For CoNiRuSi6 (I4mm), the pressure is to be found at which the volume per atom equals 13.04 Å³ within 0.02 Å³. To this end, a series of calculations is performed in Quantum ESPRESSO with PBEsol. Runs were possible at 0, 1.5, 3, 4.5 and 6 GPa only, and the discussion below is confined to these settings.

Beginning at 6 GPa, the first run returns 12.93 Å³. At 4.5 GPa, the calculation gives 13.03 Å³. This setting was selected because the preceding value was too low and because pressure lowers the volume per atom. This lies within the tolerance, and the search therefore ends after two runs.